For GeSn3O8 (C2/m), the biaxial strain in the (001) plane giving a strain normal to the plane of 3.4 % within 0.4 % is located with PET-OMat-S calculations in UPET 0.3.1. Calculations are available only at -3, -1.5, +1.5 and +3 %.

A first run at +3 % gives −3.6 %.

The value so far is too low. Since a crystal that is stretched in a plane usually gets thinner across it, the next setting is −1.5 %, which gives 1.7 %.

From a straight line through the last two results, the target lies at about −2.9 %. We run at −3 %, the nearest setting available, and obtain 3.5 %.

This meets the target within tolerance, which ends the search.